The question is which of 8 crystals that contain calcium has a maximum zone-centre phonon frequency without LO shift of 811.9 cm⁻¹, within 20.0 cm⁻¹. The maximum zone-centre phonon frequency without LO shift is calculated with PBEsol in VASP, one candidate at a time. For each candidate the bulk modulus is already known from earlier calculations, and these values are collected in the following table.

```
candidate      structure  bulk modulus (GPa)
CaLi4Se2I2        P4/mmm               25.25
Ca3TeC             Pm-3m               48.57
CaI2                Pnnm               18.47
Ca3Al2Si2           Immm               52.42
Ca2As             I4/mmm               40.77
Ca2SiGeO6          Fm-3m              211.12
CaPbO2             P-6m2              102.12
CaMgGe      half-Heusler               44.54
```

The choice is guided by earlier results for crystals that contain calcium, in which the bulk modulus and the maximum zone-centre phonon frequency without LO shift mostly rise together.

1. The first candidate is CaI2, with a calculated maximum zone-centre phonon frequency without LO shift of 194.3 cm⁻¹.
2. To bring the result up, a crystal with a higher bulk modulus is needed, and Ca2SiGeO6, with a bulk modulus of 211.12 GPa, gives 895.6 cm⁻¹.
3. To bring the result down, a crystal with a lower bulk modulus is needed, and Ca3Al2Si2, with a bulk modulus of 52.42 GPa, gives 426.4 cm⁻¹.
4. That is too low, so a crystal with a higher bulk modulus is chosen next: CaPbO2, whose bulk modulus is 102.12 GPa. It gives 461.4 cm⁻¹.

After four runs, the closest result remains that of Ca2SiGeO6, at 895.6 cm⁻¹. The search rule and the values obtained so far indicate that the wanted crystal has a bulk modulus between 102.12 GPa and 211.12 GPa, and as no untried candidate lies in that range, the search ends without a match.